# The biaxial strain in the (001) plane required for a prescribed band gap in Li2TaNbO6 (C2)

I ask at which biaxial strain in the (001) plane the band gap of Li2TaNbO6 (C2) reaches 3.759 eV, within 0.007 eV, and answer this with PBE calculations in CP2K. The geometries come from an earlier relaxation with LDA, not from the method used for the properties. Calculations were feasible at -2.25, -1.5, -0.75 and 0 % and at no other setting.

At 0 %, the first calculation yields 3.796 eV. I began at an extreme of the setting range and obtained a value above the target. That left settings on one side only, and I continued with -0.75 %, which yielded 3.755 eV. The result agrees with 3.759 eV within the tolerance, which concluded the search. In total I made two runs. Between the runs, interpolation gives about -0.677 % as the setting for exactly 3.759 eV.